Calculations with the unnamed plane-wave code at the r2SCAN level are applied to 17 crystals of space group R-3m, one at a time, to find a crystal whose volume per atom is 11.35 Å³ within 0.70 Å³.

Each candidate's mean atomic mass, known from the outset, is collected in the table that follows.

```
candidate,mean atomic mass (u)
Sn4TeS3,87.33
Sb3Te2,124.10
CaCoF6,26.62
ErVC2,60.56
YAuS2,87.50
Hf2AlN,99.49
MgIn3,92.19
LiCuCl2,35.35
FeCoSi4,37.85
TiNiSi4,36.48
AgMo,101.91
BaSrMn2F12,35.18
Ga13Ge2,70.11
CoPdO2,49.34
V2AlC,35.22
Al4InN5,29.28
VMoC2,42.73
```

For crystals of space group R-3m, earlier results show that the mean atomic mass and the volume per atom mostly rise together, with a higher mean atomic mass usually coinciding with a larger volume per atom, and the search made use of this. VMoC2 is taken as the first candidate and yields 9.64 Å³. The value lies below the target, which points to a candidate whose mean atomic mass is higher. For CoPdO2, with 49.34 u, the result is 10.23 Å³. Drawing a straight line through the two most recent results places the target at a mean atomic mass of roughly 61.89 u, which leads to ErVC2 (60.56 u) and a result of 11.54 Å³. As this result meets the target within the tolerance, this crystal is the one being looked for, and the search was complete after three runs.